At which share of Al replaced by Ga does the density of Hf4ZnAl6Ag (C2/m) reach 9.346 g/cm³, within 0.100 g/cm³? Calculations with PET-OMAD-S in UPET 0.3.1 are used to answer this question. Calculations are available only at the following settings: 0, 33.3, 66.7, 83.3 and 100 %.

An initial run is made at 83.3 %, and it gives 10.560 g/cm³.

Too high, then, though one run cannot tell which way to adjust. A second run at 100 % produces 10.936 g/cm³.

On a linear estimate from the last two runs, the target lies near 29 %. The nearest setting on offer is 33.3 %, with a result of 9.410 g/cm³.

The value is acceptably close to 9.346 g/cm³, and no further runs are required.